## Screening crystals that contain arsenic for a target Debye temperature

Which of 11 crystals that contain arsenic has a Debye temperature of 490.41 K, within 9.00 K? We calculate the Debye temperature for one candidate at a time with PET-OMAD-S in UPET. Known mean atomic mass of each candidate:

| candidate | structure | mean atomic mass (u) |
|---|---|---|
| Nb2Fe2SbAs | P-4m2 | 82 |
| ZnSiAs2 | I-42d | 61 |
| Ga2In3As5 | Cm | 86 |
| GaIn4As5 | R3m | 90 |
| Ta4AsP3 | C2 | 111 |
| AlIn4Sb4As | R-3m | 105 |
| Ga2BSbAs2 | I-4m2 | 70 |
| GaInBiAs | R3m | 117 |
| Al2B4Sb2AsP3 | Cm | 42 |
| NaZnAs | P4/nmm | 54 |
| Ca4In4SbAs3 | R3m | 81 |

Earlier results for crystals that contain arsenic show that those with a higher mean atomic mass mostly have a lower Debye temperature. This guides the choice.

1. Candidate 1 is Ga2BSbAs2, with a result of 317.32 K.
2. Too low. We pick a candidate with a lower mean atomic mass, Al2B4Sb2AsP3 (42 u). The result is 489.14 K.

The search is complete. This is the crystal it was looking for.